Using r2SCAN in VASP, I searched for the biaxial strain in the (0001) plane at which MgScGaO4 (R3m) has a band gap of 3.923 eV, within 0.020 eV. As for the grid, it covers -1.5, 0, +1.5 and +3 % and nothing in between, since no other settings could be run.

I began at 0 % and got 3.872 eV. That is too low, and one run doesn't show which way to go, so the second run is at -1.5 %. It gives 3.985 eV. No setting hits the target. The target of 3.923 eV lies between the results for -1.5 % and 0 %, two neighbouring settings, but neither is within tolerance. The closest is 0 % at 3.872 eV, and a straight line between the two results reaches the target at about -0.7 %.